The mean nearest-neighbour distance is to be calculated, candidate by candidate, for 15 crystals of space group Amm2 until one matches 2.48 Å within 0.03 Å. All runs use PBE in Quantum ESPRESSO.

For all candidates, the mean atomic mass is available beforehand:

```
candidate     mean atomic mass (u)
TaNbV2O10                       38
Ga3InSb2As2                     90
TaSbO5                          55
RuMoSi2Ge2                      66
Mn3Fe2RuAs3                     67
ZrNbGe2O6                       43
Ga4SbAs2P                       73
ZrTi3S5O3                       37
ZrGeO3                          42
Cs2Sn2Br3Cl3                    85
BaHf2PbO6                       80
BaSrRu2O6                       52
ScNbPb2O6                       65
Ti2TaNi3Ge3                     75
Zr3HfC3N                        63
```

Earlier results for crystals of space group Amm2 show that a higher mean atomic mass mostly goes with a larger mean nearest-neighbour distance, which guides the choice of candidates. For TaSbO5, the first candidate, the mean nearest-neighbour distance comes out as 1.94 Å. Too low: the next candidate needs a higher mean atomic mass. Cs2Sn2Br3Cl3, at 85 u, yields 2.96 Å. A linear estimate from the last two results places the target near a mean atomic mass of 71 u. The closest remaining candidate, Ga4SbAs2P at 73 u, yields 2.46 Å. No further candidates need to be examined, since this crystal meets the tolerance.